For TiCoF6 (P4/mmm), we seek the biaxial strain in the (001) plane that brings the volume per atom to 14.328 Å³, allowing a deviation of 0.040 Å³. The values come from GPAW 26.7.0 calculations with PBEsol. Calculations are available at -1.6, -0.8, 0, +0.8 and +1.6 % and at no other settings.

The first run, at +1.6 %, gives 14.946 Å³. The value so far is too high. Since stretching a crystal usually gives it more volume, the next setting is +0.8 %, which gives 14.733 Å³. A straight line through the last two runs reaches the target at about −0.72 %. The nearest available setting is −0.8 %, which gives 14.315 Å³. This lies within the tolerance of the target, and the search ends after three runs.